From 11 germanium vacancies, a crystal with a defect formation energy of 6.8 eV, within 0.4 eV, is to be found. Candidates are calculated singly with SevenNet-0+D3(BJ) in SevenNet.

Values of maximum shift of a host atom already calculated for the candidates are collected in the following table.

| candidate | crystal structure | defect | max. shift of a host atom (Å) |
|---|---|---|---|
| Si3Ge3N8 | Imm2 | Ge vacancy (4-fold site), cell of 27 atoms | 0.5 |
| ZnGeAs2 | I-42d | Ge vacancy, cell of 31 atoms | 0.5 |
| SiGe | Cm | Ge vacancy (site 3 of 4), −2% biaxial strain in the (11-20) plane, cell of 31 atoms | 0.4 |
| SiGe3N4O2 | P1 | Ge vacancy (site 1 of 3), cell of 29 atoms | 0.2 |
| Si2Ge3SnN8 | Pm | Ge vacancy (site 2 of 3), cell of 27 atoms | 0.2 |
| TiGeO4 | I4_1/a | Ge vacancy, cell of 23 atoms | 0.4 |
| GeO2 | P4_2/mnm | Ge vacancy, cell of 23 atoms | 0.1 |
| Si2GeN4 | P2_1/m | Ge vacancy, cell of 27 atoms | 0.1 |
| SiGeO4 | P2_1/c | Ge vacancy, cell of 35 atoms | 0.1 |
| ZrHfGe2O8 | I-4 | Ge vacancy (site 1 of 2), cell of 23 atoms | 0.2 |
| Ge3N4 | P6_3/m | Ge vacancy, cell of 27 atoms | 0.2 |

In choosing among the candidates, use is made of the observation that, for germanium vacancies, a larger maximum shift of a host atom mostly goes with a lower defect formation energy.

1. The search starts with the Ge vacancy in Ge3N4, for which 8.3 eV is obtained.
2. Too high. A larger maximum shift of a host atom is chosen next, that of the Ge vacancy in TiGeO4 (0.4 Å), which yields 10.5 eV.
3. The value for the Ge vacancy in TiGeO4 departs from the target despite the rule of thumb, indicating that the maximum shift of a host atom is not decisive by itself. The search proceeds. Since the value is too high, the Ge vacancy in Si3Ge3N8 is calculated next for its larger maximum shift of a host atom of 0.5 Å. The result is 7.1 eV.

This crystal is therefore the one that was sought, and the search ends.